## Selecting a crystal with a prescribed formation energy from crystals that contain cadmium

The task is to identify which of 13 crystals that contain cadmium reaches a formation energy of −1.36 eV/atom within 0.08 eV/atom. Calculations with MACE-MPA-0 in MACE 0.3.16 treat one candidate at a time.

The following table reports the volume per atom of each candidate from earlier calculations.

| candidate | structure | volume per atom (Å³) |
|---|---|---|
| MgZn2Cd2O5 | C2/m | 11.51 |
| Cd2SeS | Cm | 28.21 |
| Mg6ZnCdO8 | Cm | 12.69 |
| Cd3PbS4 | R3m | 28.40 |
| AlCd2Ni | Pm | 18.13 |
| BaCd3O4 | Pm-3m | 15.85 |
| MgZnCd2S4 | P3m1 | 23.94 |
| ZnCdHg2S4 | P-42m | 24.98 |
| Cd2SeSO8 | Pm | 13.58 |
| MgCdO2 | R3m | 14.52 |
| TiCdTeO2 | P4/mmm | 18.04 |
| Mg2Zn5CdO8 | P1 | 12.84 |
| HfCdO3 | R3c | 13.03 |

The choice of candidates is guided by earlier results for crystals that contain cadmium, in which a larger volume per atom mostly coincides with a higher formation energy. For HfCdO3, the first candidate, the calculation gives −2.69 eV/atom. This result is too low, so the next candidate has a larger volume per atom: MgZnCd2S4, with 23.94 Å³. It gives −0.86 eV/atom. To bring the value down, the next candidate is AlCd2Ni, with a smaller volume per atom of 18.13 Å³. Its result is −0.06 eV/atom. Contrary to the rule of thumb, AlCd2Ni lies further from the target than the previous candidate. Other factors besides the volume per atom evidently matter, and the search goes on. Because the result is too high, Cd2SeSO8 is calculated next. Its volume per atom of 13.58 Å³ is smaller, and it yields −1.28 eV/atom. This is the crystal that was looked for, and the search ends.